The question is this. At what biaxial strain in its plane does the band gap of Bi2Te3 (single layer) reach 0.839 eV, within 0.010 eV? We answer it with PBE calculations in VASP 6.6.1. Bear in mind that the runs are limited to -1, 0, +1 and +2 %.

A first calculation at 0 % gives 0.936 eV. That is too high. One run cannot show which way to go, so we try a second setting, at +2 %. It gives 0.760 eV. A straight line through the last two runs reaches the target at about +1.1 %. The nearest setting available is +1 %. It gives 0.844 eV. That is close enough to 0.839 eV. The search stops after three runs.